For CuW (R-3m), we vary the biaxial strain in the (0001) plane until the Fermi velocity matches 6.27 ×10⁵ m/s within 0.03 ×10⁵ m/s. All runs use PBEsol in GPAW 26.7.0. The available settings are limited to -2.25, -1.5, -0.75 and 0 %.

We start at 0 % and obtain 5.84 ×10⁵ m/s. The result at the extreme setting lies below the target, which leaves settings on a single side. Of these, -0.75 % is the next to run, and it returns 6.01 ×10⁵ m/s.

We extend the step to -2.25 %, since the last change is in the right direction but insufficient. The result is 6.34 ×10⁵ m/s. The target lies between the results at -2.25 % and -0.75 %, so we next run -1.5 %, which lies between them. It gives 6.17 ×10⁵ m/s. No setting meets the tolerance. The target of 6.27 ×10⁵ m/s lies between the results for -2.25 % and -1.5 %, which are neighbouring settings, but neither result falls within the tolerance. The closer of the two is -2.25 %, with 6.34 ×10⁵ m/s. A linear interpolation between the two results reaches the target at about -1.94 %.